We searched for the share of Cd replaced by Ba at which CdO (rock salt) had a lattice parameter a of 4.905 Å, allowing a deviation of 0.040 Å. All runs used LDA in Quantum ESPRESSO. We restricted ourselves to 0, 25, 50, 75 and 100 %, because no calculations could be carried out at any other setting.

We started at 100 % and got 5.459 Å. We had started at one end of the range, and the result there was already too high. Because no setting lay further out on that side, the search could only continue in the other direction. The next run used 50 % and returned 5.117 Å. We drew a straight line through the last two results. It crossed the target at about 19 %, so we ran the nearest available setting, 25 %, and got 4.898 Å. That result fell within the tolerance of the target, and we ended the search after three runs.